## Finding a given band gap among crystals of space group P3m1

Task: find which of 12 crystals of space group P3m1 has a band gap of 0.58 eV, within 0.07 eV. Band gap calculated one candidate at a time with PBEsol0 in PySCF. Geometry from a prior relaxation with PBE+D3(BJ).

Candidates with their known mean atomic mass:

| candidate | mean atomic mass (u) |
|---|---|
| Zn2NCl | 45.05 |
| Ga4Se3S | 68.48 |
| In4TeSeS2 | 91.25 |
| SiSeS | 46.37 |
| Al4Se3S | 47.11 |
| Cd2AsCl | 83.80 |
| In4Se3S | 91.03 |
| W2SeS3 | 90.47 |
| TiAsCl | 52.75 |
| Cd2AsBr | 94.91 |
| SnSeS | 76.58 |
| Cd2AsI | 106.66 |

Guide for the search: in earlier results for crystals of space group P3m1, band gap mostly falls as mean atomic mass rises, a higher mean atomic mass going with a smaller band gap.

1. Start with Zn2NCl: 1.62 eV.
2. Above target, so higher mean atomic mass next: Cd2AsCl, mean atomic mass 83.80 u, gives 0.61 eV.

This is the crystal sought. Search closed.